## What biaxial strain in the (0001) plane brings the volume per atom of GaIn3Sb2P2 (R3m) to a target value

To find the biaxial strain in the (0001) plane at which the volume per atom of GaIn3Sb2P2 (R3m) comes to 29.8 Å³ (within 0.1 Å³), I ran PBEsol calculations in the unnamed code. Settings other than 0, +1.2, +2.4 and +3.6 % could not be run, so only those values are covered.

The first run, at 0 %, gives 28.3 Å³. So far the result is too low, and stretching a crystal usually gives it more volume. That points to +2.4 %, and running it gave 29.3 Å³. Based on a straight line through the previous two runs, about +3.6 % should do it. Running at +3.6 %, the nearest option, gives 29.8 Å³. Close enough: the result is within tolerance, and three runs were needed in total.